### Pressure required for a target volume per atom in Na2O (antifluorite)

To find at which pressure the volume per atom of Na2O (antifluorite) comes to 12.5 Å³, within 0.1 Å³, we ran calculations with r2SCAN in GPAW 26.7.0. Runs are possible at 0, 2.5, 5 and 7.5 GPa and at no other setting.

At 0 GPa, the first calculation gives 14.0 Å³. So far the result is too high. It is known that pressure lowers the volume per atom, and this points to 2.5 GPa as the next setting. That run gives 13.4 Å³. The last step went the right way but not far enough, so the next run is at 7.5 GPa, further on. It gives 12.5 Å³. With this result inside the tolerance, the search for 12.5 Å³ is complete after three runs.

The following table gives each run in turn, in the same order as the calculations were done.

| pressure (GPa) | volume per atom (Å³) |
|---|---|
| 0 | 14.0 |
| 2.5 | 13.4 |
| 7.5 | 12.5 |